Among 12 crystals of space group R3, one with a longitudinal speed of sound of 5.4 km/s, within 0.2 km/s, was sought by calculating candidates in sequence with UPET and PET-MAD-S 1.6+D3(BJ). Earlier calculations give the mean nearest-neighbour distance for every candidate, as shown below.

```
candidate	mean nearest-neighbour distance (Å)
Al3Ga3WO12	1.88
La2CdNiO6	2.02
Ga3In3WO12	1.94
SiBPN4	1.49
Li2VBiO6	1.88
AlGaIn2S6	2.44
Sc3Ga3WO12	1.92
ScAlGa2Se6	2.52
Si3Ge3N8	1.76
Hg3SeS2	2.57
Hf3Si3N8	1.80
Li2BiSbO6	1.97
```

In earlier results for crystals of space group R3, those with a larger mean nearest-neighbour distance mostly had a lower longitudinal speed of sound. I relied on this when choosing the next candidate.

1. I began with Li2VBiO6, which gave 5.7 km/s.
2. With the result too high, a larger mean nearest-neighbour distance was called for, and Sc3Ga3WO12 (1.92 Å) came next, giving 6.7 km/s.
3. Sc3Ga3WO12 did not follow the expected trend, and its result lies further from the target. Factors other than the mean nearest-neighbour distance evidently play a part. To bring the value down, I chose La2CdNiO6, whose mean nearest-neighbour distance is larger at 2.02 Å. Its result was 5.3 km/s.

That places the crystal within the tolerance, and the search among the candidates ended there.